# Searching crystals of three elements for a wanted elastic constant C12

Which of 10 crystals of three elements has an elastic constant C12 of 91.12 GPa, within 6.00 GPa? To find out, we calculate the elastic constant C12 with PBEsol in VASP, one candidate at a time.

The following table gives, for each candidate, the volume per atom found in earlier calculations.

```
candidate  structure  volume per atom (Å³)
Mg2HgAs2        P3m1                  21.5
ZrSiC2          P3m1                  13.2
InPt2Ir       P4/mmm                  15.7
YAlAg2       Heusler                  19.1
PdSbS          P2_13                  19.5
TaNbMo2      Heusler                  16.3
HfGe5N8         R-3m                  10.6
TlCuTe2        I-42d                  30.6
Li3CrS4        P-43m                  25.0
FeNi6Pt        Fm-3m                  11.2
```

To choose among the candidates, we relied on a trend seen in earlier results for crystals of three elements: a larger volume per atom mostly goes with a lower elastic constant C12.

Our first choice is FeNi6Pt, with a calculated elastic constant C12 of 187.53 GPa.

That lies above the target, so we move to PdSbS, which has a larger volume per atom of 19.5 Å³. The calculation gives 72.19 GPa.

Drawing a straight line through the last two results, we expect the target near a volume per atom of 18.1 Å³. The closest remaining candidate is YAlAg2 (19.1 Å³), which yields 85.19 GPa.

This crystal fulfils the target of 91.12 GPa. It is the one we were looking for, found after three runs.